# Mg3BiSb (P3m1): the biaxial strain in the (0001) plane required for a prescribed density

We sought the biaxial strain in the (0001) plane at which the density of Mg3BiSb (P3m1) reaches 4.87 g/cm³, within 0.01 g/cm³, using MACE-MPA-0 calculations in MACE. Runs can be carried out only at -1.6, -0.8, 0, +0.8 and +1.6 %, with no intermediate settings.

Starting at 0 %, we obtain 4.79 g/cm³.

It is known that stretching a crystal usually lowers its density. As the value reached so far is too low, the search moves to the side this points to, where −0.8 % gives 4.84 g/cm³.

According to a linear estimate from the last two runs, the target is reached at about −1.28 %. At −1.6 %, the closest available setting, we find 4.89 g/cm³.

The search ends without a setting inside the tolerance. The neighbouring settings −1.6 % and −0.8 % give results on either side of 4.87 g/cm³, and of these, −1.6 % is the closer, with 4.89 g/cm³. Linear interpolation between the two gives about −1.28 % for the target.